### Finding the pressure at which SnO2 (rutile) has the desired minimum direct gap

Calculations with rev-vdW-DF2, run in CP2K 2026.2, are used to find the pressure that gives SnO2 (rutile) a minimum direct gap of 0.834 eV within 0.030 eV. Runs can be carried out at the following settings only: 0, 4, 8 and 12 GPa.

The first run, at 0 GPa, gives 0.380 eV. Since the first run was made at an extreme setting and returned a value that was too low, the search can continue in one direction only. The next run used 8 GPa and gave 0.832 eV. This is within the tolerance, and the search ends here.